Finding a target mean nearest-neighbour distance among crystals of space group P3

The aim was to find, among 13 crystals of space group P3, one whose mean nearest-neighbour distance is 1.999 Å to within 0.030 Å. I used PBE in Quantum ESPRESSO and calculated one candidate at a time. The table below gives the known mean atomic mass of every candidate.

```
candidate  mean atomic mass (u)
Si9SnC2                   32.96
Si3SnO8                   27.58
Si3CO8                    18.69
TiWCN                     64.43
Si9Sn2C                   41.85
TiSi3O8                   21.68
Si3Sn                     50.74
Ta3NbV2N6                 68.47
Pd6SiGe2                  90.21
LiAgI2O6                  46.46
Si3C                      24.07
Si3GeO8                   23.74
ZrTiSi2O8                 26.94
```

For crystals of space group P3, earlier results indicate that a higher mean atomic mass mostly goes with a larger mean nearest-neighbour distance, and I chose the candidates with this in mind.

The first candidate is Si3CO8, and its mean nearest-neighbour distance comes out as 1.521 Å.

That is too low, so I turned next to a crystal with a higher mean atomic mass: Si3Sn, whose mean atomic mass is 50.74 u. It gives 2.430 Å.

A straight line through the last two results puts the target at a mean atomic mass of about 35.54 u. Of the remaining candidates, Si9SnC2 comes closest (32.96 u), and it gives 2.017 Å.

This is the crystal sought, with a value that matches 1.999 Å within the tolerance.